On locating a prescribed effective hole mass among crystals that contain gallium

One of 14 crystals that contain gallium with an effective hole mass of 0.281 mₑ, within a tolerance of 0.070 mₑ, is sought. The candidates are calculated in turn with r2SCAN, using VASP 6.6.1. Prior to these calculations, the structures had been relaxed with PBE. For each candidate, the band gap has already been calculated. The values are given below.

```
candidate   structure  band gap (eV)
Al3Ga2BN6        P3m1          3.252
YAlGa4N6         P3m1          2.147
AlGa4P4N           Cm          0.752
LuAlGa2O6          R3          3.959
Ga2B3PN4         Imm2          1.251
AlGaSbP          Pmm2          0.500
Al3GaO6            R3          5.310
YGaO3            P3m1          1.596
AlGaIn2O6       P-6m2          2.187
Al2GaBN4         P3m1          3.691
Al2Ga2As3N         C2          0.733
AlGaO3            R3c          4.330
Al2GaB2N5         R3m          3.400
AlGa2BP4           Pm          0.979
```

Earlier results for crystals that contain gallium show that those with a larger band gap mostly have a larger effective hole mass. This is used to guide the choice of candidates.

The calculation is first performed for LuAlGa2O6, yielding an effective hole mass of 2.144 mₑ. Since the value exceeds the target, a candidate with a smaller band gap is chosen, namely AlGaSbP (0.500 eV). The calculation yields 0.189 mₑ. From a straight line through the two most recent results, a band gap of about 0.663 eV is expected to meet the target. The next candidate is Al2Ga2As3N, whose band gap of 0.733 eV comes closest, and the result is 0.200 mₑ. Since the value falls short of the target, a candidate with a larger band gap is chosen, namely AlGa2BP4 (0.979 eV). The calculation yields 0.320 mₑ. This crystal meets the target of 0.281 mₑ within the tolerance and is thus the one that was sought. The search required four runs.